The search seeks, among 13 crystals of space group I-4m2, one with an effective hole mass of 0.14 mₑ to within 0.03 mₑ, calculating each candidate in turn with GLLB-SC in GPAW 26.7.0. The calculations use structures relaxed earlier with PBEsol.

The table lists the band gap of each candidate as obtained in earlier calculations.

| candidate | band gap (eV) |
|---|---|
| AlB2N3 | 5.5 |
| MgScSe2I | 3.7 |
| Cd2HgSeS2 | 1.2 |
| Zn3Te2Se | 1.9 |
| SiGe | 0.8 |
| MgZn2SeS2 | 3.6 |
| Al2GaSb3 | 1.3 |
| Zn3Te2S | 1.9 |
| TiSi2C3 | 1.7 |
| MgZn2O3 | 3.5 |
| Al2Ga5InN8 | 3.0 |
| MgZn2S3 | 4.3 |
| Al2GaAs3 | 2.2 |

For crystals of space group I-4m2, earlier results indicate that the effective hole mass mostly rises with the band gap: a larger band gap usually means a larger effective hole mass. This informs the selection. For AlB2N3, the first candidate, the effective hole mass comes out as 0.88 mₑ. To lower the result, Al2Ga5InN8, with a smaller band gap of 3.0 eV, is calculated next: 0.56 mₑ. The value is too high. Al2GaSb3 is calculated next, because its band gap of 1.3 eV is smaller. The result is 0.16 mₑ. It is thus the crystal sought, found after three runs.